# Searching crystals of three elements for a chosen effective electron mass

Among 10 crystals of three elements, which has an effective electron mass of 0.369 mₑ? We accept a deviation of 0.020 mₑ. The effective electron mass comes from PBEsol calculations in Quantum ESPRESSO 7.5, one candidate at a time. PBE was used for the relaxation that preceded these calculations. The table below shows the minimum direct gap of each candidate, as found in earlier calculations.

| candidate | structure | minimum direct gap (eV) |
|---|---|---|
| YCuO2 | P6_3/mmc | 2.61 |
| GeSnO4 | Cmmm | 0.58 |
| Tl3Br2Cl | P-6m2 | 2.01 |
| SnSiO4 | F-43m | 2.76 |
| SrSnO3 | cubic perovskite | 1.69 |
| ScIn3O6 | R3 | 2.07 |
| RbAlO2 | Pna2_1 | 3.61 |
| Al2CdS4 | I-4 | 2.66 |
| NaAlO2 | R-3m | 4.69 |
| Li2SnF6 | P-31m | 4.95 |

Earlier results for crystals of three elements link the two properties: a larger minimum direct gap usually means a larger effective electron mass. We use this to choose.

We start with Al2CdS4, which gives 0.252 mₑ.

This lies below the target. We move to a larger minimum direct gap and pick RbAlO2 (3.61 eV). It gives 0.379 mₑ.

So this crystal is the one. The search took two runs.